### Selecting among crystals that contain manganese a crystal with a chosen formation energy

The task is to find, among 11 crystals that contain manganese, a crystal whose formation energy is 0.1288 eV/atom, allowing a deviation of 0.0300 eV/atom. We calculate the candidates one after another with PBEsol in VASP. The table below lists the mean nearest-neighbour distance of each candidate, as known from earlier calculations.

```
candidate           mean nearest-neighbour distance (Å)
MnCuPt (P3m1)                                    2.5864
MnCr2CoB2 (Cm)                                   2.1127
MnFeNi3Cu3 (P-4m2)                               2.4982
MnHg (P4/mmm)                                    2.8168
Mn3Pd (Cu3Au type)                               2.5289
Ca3MnReS7 (I4mm)                                 2.4237
Mn3ZnGe2 (P6/mmm)                                2.4613
MnFePdPt (Cmmm)                                  2.6011
Mn2NiAuSb2 (P-62m)                               2.6303
CaMnZn (P4/nmm)                                  2.7060
La2MnFeSi2 (P-4m2)                               2.5696
```

For crystals that contain manganese, earlier results suggest a simple rule: where the mean nearest-neighbour distance is larger, the formation energy is mostly higher as well. We let this rule guide the search.

1. The first candidate is Mn3ZnGe2, with a calculated formation energy of 0.0272 eV/atom.
2. Because this is too low, the next run is for MnFeNi3Cu3, a crystal with a larger mean nearest-neighbour distance (2.4982 Å). It yields 0.0516 eV/atom.
3. The result falls short of the target. Following the rule of thumb, we move to a larger mean nearest-neighbour distance and calculate Mn3Pd, whose mean nearest-neighbour distance is 2.5289 Å. The result is 0.1399 eV/atom.

Its value matches the target of 0.1288 eV/atom within the tolerance, so this crystal is the one we sought.